Our task is to find the share of Sr replaced by Ba that brings the lattice parameter a of Sr3CdSiGe4 (Cm) to 12.23 Å, within 0.03 Å. Each trial is a calculation with PBEsol, run in CP2K. Not every setting can be computed. The runs are limited to 0, 33.3, 66.7 and 100 %.

Our first run is at 33.3 %. It yields 12.50 Å. Too high. Since one run gives no direction, the next run is at 66.7 %, and it yields 12.60 Å. That step took us away from the target. We turn around and try 0 %, obtaining 12.25 Å. We are now within the tolerance, and the search is complete.

The runs described so far are gathered below. Each row is one run, listed in the order in which it was made.

```
share replaced (%)  a (Å)
33.3                12.50
66.7                12.60
0                   12.25
```